Which of the crystals that contain nickel has the wanted volume per atom

Among 13 crystals that contain nickel, we look for one whose volume per atom is 15.1 Å³, allowing 0.1 Å³. Each candidate's volume per atom is calculated in turn using r2SCAN in GPAW 26.7.0. The mean atomic mass is already known for every candidate and is listed below:

```
candidate      structure  mean atomic mass (u)
CoNiPt2             P3m1                126.95
NiH            rock salt                 29.85
Zr2Ni             I4/mcm                 80.38
Al2Ni               Immm                 37.55
NiRuGe2           P4/mmm                 76.26
CoNi4Pt2RuSi8         Cm                 63.10
GaNi           CsCl type                 64.21
Al5Ni2Cu2Ir           Cm                 57.16
Ni2PtRuSi4            Pm                 65.73
CoNi2Pt3Si3        I-4m2                 93.98
Fe2Ni          CdI2 type                 56.79
NiPdSiGe            Pmm2                 66.46
Ti2NiPd3Ge3         Amm2                 76.84
```

Earlier results for crystals that contain nickel show that those with a higher mean atomic mass mostly have a larger volume per atom, and we use this to guide the choice of the next candidate.

Beginning with Ni2PtRuSi4, we find a volume per atom of 13.2 Å³.

As this falls short, the next choice is Zr2Ni, whose mean atomic mass of 80.38 u is higher, and its result is 18.3 Å³.

Taking the last two results as points on a straight line places the target at a mean atomic mass near 71.19 u. With 66.46 u, NiPdSiGe is the nearest remaining candidate. It gives 13.6 Å³.

Drawing a straight line through the last two results, we expect the target near a mean atomic mass of 70.90 u. The closest remaining candidate is NiRuGe2 (76.26 u), which yields 13.1 Å³.

This goes against the rule of thumb, since NiRuGe2 lands further from the target. Other things than the mean atomic mass matter too, and the search carries on. Since the result is below the target, we turn to a crystal with a higher mean atomic mass, namely Ti2NiPd3Ge3 (76.84 u). It gives 15.1 Å³.

We have therefore found the crystal in question and can stop here.